The effective electron mass of crystals that contain tin: a screening

This search goes through 12 crystals that contain tin to find an effective electron mass of 0.904 mₑ, within 0.020 mₑ. We calculate the effective electron mass with SCAN in VASP 6.6.1 for one crystal at a time.

Earlier calculations provide the following values of the minimum direct gap for the candidates.

```
candidate        structure  minimum direct gap (eV)
Ba2ZrSnO6           P4/mmm                      3.3
Sn2SO5                C2/m                      3.1
ThPdSn        half-Heusler                      0.7
HfSnPb2O6            Fm-3m                      3.0
SrAl2SnO6            I-42m                      1.4
SrAlSnH               P3m1                      1.4
SnO2              I4_1/amd                      2.7
Si2SnPbO8             Cmmm                      1.4
SiGeSn2Se4S4            C2                      2.2
HfSnO4                  Cc                      4.4
CsSnI2Br            P4/mmm                      0.4
KYSn2O6              Fm-3m                      2.4
```

The choice follows a trend from earlier results for crystals that contain tin: those with a larger minimum direct gap mostly have a larger effective electron mass.

1. The search starts with Si2SnPbO8, whose effective electron mass comes out as 0.241 mₑ.
2. Too low, so we pick a crystal with a larger minimum direct gap, namely HfSnO4 at 4.4 eV. It yields 0.910 mₑ.

The crystal thus fulfils the condition, and the search ends after two runs.